Searching crystals that contain sulfur for a given Debye temperature

The goal is to find, among 14 crystals that contain sulfur, a crystal whose Debye temperature is 316.8 K to within 10.0 K. The Debye temperature was computed with r2SCAN in the unnamed code, candidate by candidate. The mean atomic mass is already known for every candidate:

```
candidate            mean atomic mass (u)
Li2In4Bi2SeS3 (C2)                   88.9
ZnCu2SnSe2S2 (Fmm2)                  66.7
Zn2SeS (P-4m2)                       60.4
Ti2Ni3S2 (R-3m)                      48.0
InAgS2 (R-3m)                        71.7
Al2NiS4 (C2/m)                       34.4
SnSF2 (P4/mmm)                       47.2
Hg4TeS3 (P-43m)                     128.3
HfSF2 (P4/mmm)                       62.1
Zn2CdHgS4 (P3m1)                     71.5
ZnS (wurtzite)                       48.7
CdAg2SnTe3S (Cc)                    107.7
In2Cu2TeSeS2 (P1)                    78.4
Zr2TeSO2 (P2_1)                      62.4
```

For crystals that contain sulfur, earlier results suggest that those with a higher mean atomic mass mostly have a lower Debye temperature. That helps narrow down which candidate to try.

First up: CdAg2SnTe3S, with a Debye temperature of 161.7 K. Too low means going to a lower mean atomic mass. For Zn2CdHgS4 (mean atomic mass 71.5 u) the result is 245.6 K. Drawing a straight line through the previous two points, the target should be near a mean atomic mass of 40.8 u. The nearest remaining candidate is Al2NiS4, at 34.4 u, which gives 459.8 K. A straight-line fit to the last two points suggests a mean atomic mass of about 59.2 u. That makes Zn2SeS (60.4 u) the best remaining pick, and it comes out at 315.5 K. This crystal fits 316.8 K, which means the search is over after four runs.